## Determination of the share of N replaced by P at which YSc3In2N6 (C2/m) attains a target density

The aim was to find the share of N replaced by P for which the density of YSc3In2N6 (C2/m) equals 4.30 g/cm³ to within 0.08 g/cm³. To this end, MACE-MPA-0 calculations were run with MACE. Calculations can be performed only at the following settings: 0, 33.3, 50, 83.3 and 100 %.

The search was started at 83.3 %. The result was 4.51 g/cm³. The first value lies above the target. To establish which way to proceed, a second run was carried out at 100 %. The result was 4.31 g/cm³. This lies within the tolerance, and the search is ended.